For NiSe2 (CdI2 type), find the share of Ni replaced by Pt that gives a density of states near the Fermi level of 0.372 states/eV per atom, to within 0.010 states/eV per atom. You compute each setting with r2SCAN+rVV10 in the unnamed plane-wave code. You can run the calculation only at 0, 33.3, 66.7 and 100 %.

At 33.3 %, the first calculation yields 0.396 states/eV per atom.

That is too high, and one run does not show which way to go, so the second run uses 100 %. It gives 0.185 states/eV per atom.

Since the results at 33.3 % and 100 % bracket the target, you try 66.7 %, which lies between them, and get 0.366 states/eV per atom.

That meets the target within the tolerance. The search ends here, after three runs.

All runs from the steps above appear in the next table, in the order in which they were made.

```
share replaced (%)  DOS within 0.4 eV of the Fermi level (states/eV per atom)
33.3                                                                    0.396
100                                                                     0.185
66.7                                                                    0.366
```